**Setting the minimum direct gap of ScZn2CuSe4 (I-42m) through the biaxial strain in the (001) plane**

Using PBEsol in GPAW 26.7.0, I looked for the biaxial strain in the (001) plane that brings the minimum direct gap of ScZn2CuSe4 (I-42m) to 1.518 eV, to within 0.009 eV. The structures used here come from an earlier relaxation with PBE, not with the method used for these values. Keep in mind that we can run it at -3, -2, -1 and 0 %, and at no other setting.

The first setting tried was -1 %, and it gave 1.412 eV.

This is below the target, but a single run doesn't show which way to move. A second run at -2 % gave 1.487 eV.

Since the last step helped but didn't go far enough, I continued to -3 %. The result was 1.516 eV.

This result is close enough to 1.518 eV, so no further runs are needed. The search took three runs in total.